Which of the point defects in crystals that contain tin has the wanted maximum gap near the Fermi level

We look for a crystal among 10 point defects in crystals that contain tin with a maximum gap near the Fermi level of 3.04 eV. A result within 0.08 eV counts. Each candidate is calculated on its own with PBEsol in VASP 6.6.1. The table below lists the distance to the site's neighbours of each candidate. These values come from earlier calculations.

| candidate | crystal structure | defect | mean distance to neighbours (Å) |
|---|---|---|---|
| SnF2 | P4_12_12 | 25% In | 2.1992 |
| GeSnO4 | Pmn2_1 | Sb-doped, cell of 24 atoms | 2.0365 |
| TiSn3Se2S6 | Cm | Br-doped, cell of 24 atoms | 2.8403 |
| Si5SnC6 | R3 | 5% Sb | 2.0890 |
| TiCd2SnO6 | R3 | Ga-doped, cell of 40 atoms | 2.0197 |
| SnSiO4 | C222_1 | Al-doped, cell of 24 atoms | 1.7488 |
| TiSn3S8 | R-3m | 6.25% I | 2.9802 |
| HfSnS4 | Imma | Al-doped, cell of 24 atoms | 2.4466 |
| GeSn3O8 | Immm | Ga-doped, cell of 24 atoms | 2.0068 |
| GeSnSb4Te8 | – | Bi-doped, sheet, cell of 28 atoms | 3.0740 |

Among point defects in crystals that contain tin, a larger distance to the site's neighbours mostly goes with a smaller maximum gap near the Fermi level. This is known from earlier results. It guided my choice. The search begins with TiSn3S8 with 6.25% I. Its maximum gap near the Fermi level is 0.30 eV. That value is too low. We move to a smaller distance to the site's neighbours and take Al-doped SnSiO4, whose distance to the site's neighbours is 1.7488 Å. The result is 3.03 eV. This result is within the tolerance, so the search is over. This is the crystal we wanted.